### Selection among crystals of 5 elements by volume per atom

From a set of 13 crystals of 5 elements, a crystal with a volume per atom of 22.377 Å³ is sought, with a tolerance of 0.700 Å³. The volume per atom is computed for one candidate at a time using PBEsol in the unnamed plane-wave code.

The following table lists the candidates and their known mean atomic mass.

| candidate | structure | mean atomic mass (u) |
|---|---|---|
| ZnGaIn3CdO8 | R3m | 51.43 |
| YSc3Al4In4N12 | P3m1 | 39.96 |
| Al2Ga3InAsN5 | P3 | 43.58 |
| InGe2Sb3Te4Se4 | Cm | 103.69 |
| ScZn2Al2InO8 | C2/m | 33.75 |
| ZrHfTiAlN | Amm2 | 71.71 |
| Cs2InAgBrCl5 | I4mm | 74.57 |
| Mg2Ni4RhRuC2 | I4/mmm | 51.14 |
| AlGa3SbAsP2 | Aem2 | 61.85 |
| Al2GaInSbN3 | P1 | 50.29 |
| Cs2GePbIBr5 | I4mm | 107.21 |
| TiZnCu2Se2S2 | C2 | 57.80 |
| Al2Ga3In2BP8 | Pm | 46.96 |

The selection of candidates is guided by earlier results for crystals of 5 elements, in which a higher mean atomic mass mostly goes with a larger volume per atom.

ZnGaIn3CdO8 is taken as the first candidate. The calculated volume per atom is 12.688 Å³. Since the result falls short of the target, the next candidate should have a higher mean atomic mass. Cs2InAgBrCl5, at 74.57 u, is selected and yields 28.737 Å³. Fitting a straight line to the last two points gives a mean atomic mass of roughly 65.40 u for the target. Among the candidates left, AlGa3SbAsP2, with 61.85 u, is closest. Its result is 22.699 Å³. This is the crystal that was sought, and the search concludes here.